The aim is to find, among 13 crystals that contain silver, one with a density of 7.17 g/cm³, within 0.40 g/cm³. Candidates are calculated one at a time with r2SCAN in the unnamed plane-wave code. The mean atomic mass of each candidate is already known and is listed below.

| candidate | structure | mean atomic mass (u) |
|---|---|---|
| Cs2AgPBr6 | P4/mmm | 88 |
| AgPtW2 | Pmm2 | 168 |
| TaAgPtRu | F-43m | 146 |
| Ca3Ag3Sb2P | P-6 | 80 |
| CuAg2Sn | Pmm2 | 99 |
| Ti2AlAg | P3m1 | 58 |
| Al3NiAg | P3m1 | 50 |
| Ag5Sn | R32 | 110 |
| SrAgAs | P6_3/mmc | 90 |
| Mn2AlAgO4 | I-42m | 39 |
| Zr3Ag | Cu3Au type | 95 |
| Ni3Ag2Sn2 | Cm | 90 |
| In4Ag3 | Amm2 | 112 |

In earlier results for crystals that contain silver, crystals with a higher mean atomic mass mostly show a higher density, and the candidates are chosen accordingly. First, Mn2AlAgO4 is calculated, giving 4.97 g/cm³. Ti2AlAg follows, as its mean atomic mass of 58 u is higher and the last result was too low. The result is 5.70 g/cm³. Using a straight line through the last two results, the target mean atomic mass is about 96 u. Among the remaining candidates Zr3Ag is closest, at 95 u, and yields 7.44 g/cm³. With the target of 7.17 g/cm³ met within the tolerance, this crystal is the one that was looked for.